Using B3PW91 in PySCF 2.15.1, we calculate the band gap of 9 crystals that contain indium one by one until one comes within 0.10 eV of 1.63 eV. The crystal structures had been relaxed with PBEsol before these calculations.

The mean atomic mass is already known for every candidate, as listed below.

| candidate | structure | mean atomic mass (u) |
|---|---|---|
| In2SbAs | P-4m2 | 106.6 |
| AlInP2 | P-4m2 | 50.9 |
| GaInCu2O4 | P-3m1 | 47.0 |
| InP | zinc blende | 72.9 |
| GaInN2 | P3m1 | 53.1 |
| InP | wurtzite | 72.9 |
| AlInSbP | P-4m2 | 73.6 |
| LiInSe2 | P-4m2 | 69.9 |
| AlInBi2 | P-4m2 | 139.9 |

In earlier results for crystals that contain indium, the crystals with a smaller band gap were mostly the ones with a higher mean atomic mass, so we use the mean atomic mass to guide the search.

We start with AlInBi2, which gives 0.00 eV.

That is too low. The next candidate, AlInSbP, has a lower mean atomic mass (73.6 u) and gives 1.28 eV.

From the last two results, a straight line suggests a mean atomic mass of about 55.5 u. Among the remaining crystals, GaInN2 with 53.1 u is closest. It gives 1.67 eV.

So this crystal matches within the tolerance, and the search stops here.